For Co6NiPt (P-6m2), the strain along [0001] under uniaxial stress was sought at which the uniaxial stress equals -6.0 GPa to within 0.6 GPa, using VASP with PBEsol. No settings other than -1.6, -0.8, +0.8 and +1.6 % are accessible in the calculations.

The first run, at +0.8 %, gave 3.0 GPa. It is known that more stretching needs more tensile stress. Because the current value is too high, -0.8 % was chosen next, and it yielded -3.1 GPa. From a straight line through the last two points, the target is expected at approximately -1.56 %, so the nearest available setting, -1.6 %, was used next, giving -6.3 GPa. The target of -6.0 GPa is thereby met within the tolerance, and the search was stopped.

A complete list of the runs, in the order in which they were performed, is given in the table below.

| strain (%) | uniaxial stress (GPa) |
|---|---|
| 0.8 | 3.0 |
| -0.8 | -3.1 |
| -1.6 | -6.3 |